### Worked example: choosing from crystals of space group R-3m that contain chlorine by band gap

Among 8 crystals of space group R-3m that contain chlorine, which one has a band gap equal to 0.98 eV, to within 0.10 eV? We answer this by calculating the band gap of candidates in turn, using PBEsol in GPAW. From earlier calculations, the formation energy of each candidate is already known, as listed below.

| candidate | formation energy (eV/atom) |
|---|---|
| BaHgCl2F2 | −1.922 |
| CsLaCl4 | −2.342 |
| Cs4HfPbCl12 | −1.768 |
| K4TaGaCl12 | −1.655 |
| CsMgCl3 | −2.044 |
| CsMnCl3 | −1.503 |
| Cs4HfGeCl12 | −1.811 |
| K4BiAsCl12 | −1.322 |

Earlier results for crystals of space group R-3m that contain chlorine show that those with a higher formation energy mostly have a smaller band gap. We use this to guide the choice.

1. Take K4TaGaCl12 first. Its calculated band gap is 1.39 eV.
2. To bring the value down, we move to CsMnCl3, whose formation energy of −1.503 eV/atom is higher. Its result is 0.97 eV.

So this is the crystal we were seeking, and no further candidates need be examined.